Using rev-vdW-DF2 as run in CP2K, calculations are performed for Li2AuSn (F-43m) at several values of the biaxial strain in the (111) plane until its density lies within 0.030 g/cm³ of 7.633 g/cm³. Only the settings -2.4, -1.2, 0, +1.2 and +2.4 % are available for the runs.

The first calculation, at 0 %, gives 7.788 g/cm³.

So far the value is too high. Since stretching a crystal usually lowers its density, the next setting should lie on the side that corrects this, and +1.2 % was chosen. It gave 7.639 g/cm³.

The value now agrees with the target of 7.633 g/cm³ within the tolerance, and the search is complete after two runs.